For SiH (P-3m1), the aim is a minimum direct gap of 2.276 eV, within 0.010 eV, by adjusting the number of layers. Each run is calculated with LDA in GPAW. Before these calculations, the structures were relaxed with r2SCAN+D3(BJ). Runs could be performed at 1, 2, 3 and 5 layers and at no other settings.

The first run, at 1 layer, gives 2.425 eV.

The value from the first run, made at an extreme setting, exceeds the target. With the search thus confined to one side, 2 layers follows and gives 2.277 eV. The search thus ends after two runs, the target of 2.276 eV being met within the tolerance.